The aim here is to find the strain along [110] under uniaxial stress for which In3Ru (P4_2/mnm) has a uniaxial stress of -4.0 GPa, within 0.4 GPa, using PBE calculations in VASP. Runs are limited to -3, -1.5, +1.5 and +3 %, and no intermediate settings are available.

At -1.5 %, the starting point, the result is -1.9 GPa.

So far the value is too high. It is known that more stretching needs more tensile stress. The search therefore moves to -3 %, which gives -4.0 GPa. This agrees with the target of -4.0 GPa within the tolerance, and the search ends after two runs.